For NbSbBr (P3m1), the Fermi velocity should reach 3.420 ×10⁵ m/s, give or take 0.030 ×10⁵ m/s. The setting varied is the biaxial strain in the (0001) plane, and each run uses PBE+D3(BJ) in VASP 6.6.1. Runs are available only at the following settings: -1, -0.5, 0, +0.5 and +1 %.

The first run, at 0 %, gives 3.599 ×10⁵ m/s. Since the result lies above the target and one run says nothing about the trend, a second run is made at +1 %. It yields 3.266 ×10⁵ m/s.

A straight line through the last two runs reaches the target at about +0.54 %. The nearest available setting is +0.5 %, which gives 3.435 ×10⁵ m/s. This result is close enough to the target of 3.420 ×10⁵ m/s, and the search stops after three runs.